**Finding the share of Li replaced by Na that gives LiF (rock salt) a chosen volume per atom**

Which share of Li replaced by Na gives LiF (rock salt) a volume per atom of 11.3 Å³, within 0.1 Å³? To find out, we calculate the volume per atom with PBEsol in ABINIT 10.8.3 at several settings. The choice is restricted to 0, 12.5, 62.5, 75 and 100 %, since these are the only settings at which a run can be made.

The search opens with a run at 12.5 %, which gives 8.6 Å³.
We are below the target, and one run cannot show the way. A second run, at 0 %, gives 8.0 Å³.
The last step went the wrong way, so we turn to 62.5 %, on the other side. This gives 10.9 Å³.
A linear estimate from the last two runs puts the target near 71 %. The nearest setting we can use is 75 %, and it gives 11.5 Å³.
Linear interpolation between 62.5 % and 75 % suggests the target of 11.3 Å³ would be reached at about 71 %, but that is not one of the available settings. Neither 62.5 % nor 75 % lands within the tolerance. The closer one is 75 %, which gives 11.5 Å³.